We want to find the biaxial strain in the (11-20) plane at which MgZnO2 (P3m1) has a mean nearest-neighbour distance of 1.9653 Å, to within 0.0005 Å, using rigid-ion Morse calculations in LAMMPS 22 Jul 2025. Calculations are available only at the following settings: -1.5, -0.75, 0, +0.75 and +1.5 %.

At 0 %, the first run gives 1.9700 Å.

The value so far is too high. Since stretching a crystal usually moves its atoms apart, the next setting to try is −0.75 %, which gives 1.9675 Å.

From a linear estimate based on the last two runs, the target should be reached near −1.41 %. The closest setting we can use is −1.5 %, and it yields 1.9656 Å.

This is within the tolerance, so the search ends here after three runs.

For reference, all of the runs discussed so far are collected in the following table in the order in which they were made.

| strain (%) | mean nearest-neighbour distance (Å) |
|---|---|
| 0 | 1.9700 |
| −0.75 | 1.9675 |
| −1.5 | 1.9656 |